# Searching among crystals that contain selenium for a target formation energy

Among 11 crystals that contain selenium, a crystal is sought with a formation energy of -0.28 eV/atom, within a tolerance of 0.03 eV/atom. The formation energy of each candidate is calculated in turn with PBEsol, using VASP. The table below gives the mean atomic mass of every candidate, which is known in advance.

```
candidate      structure  mean atomic mass (u)
Zn2CdSe3          P6_3mc                  80.0
TaCu3Se3S            R3m                  80.1
CdPbSeS            I-4m2                 107.7
Fe4Se3F5            Cmcm                  46.3
GeSn2Se3           P-3m1                  91.2
BaCd2SeC            P3m1                  90.6
SnPb4Te4Se           R3m                 153.7
Ge2Sn2Te3Se           Cm                 105.6
AlGaAg2Se4           I-4                  78.5
PdPt3Te2Se2S4         P1                 102.8
Rb2ScInSe4         I-42m                  80.8
```

The choice is guided by a trend in earlier results for crystals that contain selenium: those with a higher mean atomic mass mostly show a higher formation energy.

The first calculation, for Zn2CdSe3, gives a formation energy of -0.61 eV/atom.

Being too low, this value points to a crystal with a higher mean atomic mass. Ge2Sn2Te3Se, with 105.6 u, is calculated next and gives -0.21 eV/atom.

On a linear estimate, the target should be met at a mean atomic mass near 101.1 u. PdPt3Te2Se2S4, with a mean atomic mass of 102.8 u, is the nearest of the remaining crystals and gives -0.29 eV/atom.

This crystal thus satisfies the criterion, and the search ends here.